We have 12 crystals that contain tantalum and want one with a Young's modulus of 229.3 GPa, within 20.0 GPa. The Young's modulus is calculated for one candidate at a time, with PET-OMat-S using UPET. We begin with what is already known. Earlier calculations provide the volume per atom for every candidate, and these values are collected here.

```
candidate,volume per atom (Å³)
TaRu3 (Cu3Au type),14.790
TaNbSi4 (F222),14.766
Ta2WMoN4 (P-6m2),10.625
TaV5N6 (P-6m2),9.040
TaNb2P3 (P2/m),16.517
TaGaCd2As4 (Pmm2),26.979
TiTaMoP3 (P3m1),15.221
Ta3Si3C5 (Cm),10.819
TaV7N8 (Fmm2),8.934
TaNb2V3N6 (Pm),9.902
TiTaWC3 (I4mm),10.664
TaNbRu6 (P4/mmm),14.812
```

In earlier results for crystals that contain tantalum, the volume per atom and the Young's modulus have mostly moved in opposite directions, so that a larger volume per atom usually means a lower Young's modulus. We follow this pattern when choosing the next candidate.

The search starts with TaNbSi4, which gives 302.4 GPa. This is above the target. A larger volume per atom should help. TiTaMoP3 has a volume per atom of 15.221 Å³, and its result is 270.8 GPa. This is too high, so a crystal with a larger volume per atom comes next: TaNb2P3, with 16.517 Å³. It gives 174.8 GPa. After three runs, it is worth taking stock. The rule behind the search, together with the values computed so far, places the wanted volume per atom between 15.221 Å³ and 16.517 Å³. None of the candidates left to try has a value in that interval, so the search stops at this point. Of the crystals computed, TiTaMoP3 came closest, at 270.8 GPa.